Identifying a crystal with a prescribed band gap among crystals that contain tin

We searched among 14 crystals that contain tin for one with a band gap of 1.42 eV, within 0.09 eV, calculating the band gap with LDA in CP2K for one candidate at a time. The table below lists the mean nearest-neighbour distance of each candidate, as known from earlier calculations.

| candidate | structure | mean nearest-neighbour distance (Å) |
|---|---|---|
| CaSn3Se2S2 | P4/mmm | 2.893 |
| Si3Sn | Cmcm | 2.377 |
| SnP3 | R-3m | 2.327 |
| TiSn3O6 | P4/mmm | 2.101 |
| TiSnPb2O6 | Pmm2 | 2.020 |
| ZnSn5O6 | P4mm | 2.149 |
| CuAgHgSnSe4 | I-4 | 2.450 |
| SiSnSbN | P3m1 | 2.088 |
| Si2SnO6 | C222 | 1.637 |
| SnC | R-3m | 1.857 |
| SnS2 | CdI2 type | 2.557 |
| Mg4SnTe4Se | R3m | 2.919 |
| SnPbO3 | cubic perovskite | 2.178 |
| ZnSnO2 | Cm | 2.061 |

Earlier results for crystals that contain tin link a larger mean nearest-neighbour distance to a smaller band gap in most cases, and this tendency served as a guide in choosing among them.

The initial calculation, for Si3Sn, gives 0.29 eV.

This is below the target, so we turned to a crystal with a smaller mean nearest-neighbour distance, namely TiSnPb2O6 (2.020 Å), which gives 2.15 eV.

A straight line through the last two results puts the target at a mean nearest-neighbour distance of about 2.160 Å. Of those left, ZnSn5O6 comes nearest (2.149 Å), and it gives 0.35 eV.

Going by a linear estimate through the last two results, the target lies at a mean nearest-neighbour distance near 2.072 Å. Among the remaining crystals, ZnSnO2 is closest with 2.061 Å, and it gives 1.38 eV.

This candidate is accordingly the crystal in question, which brought the search to an end.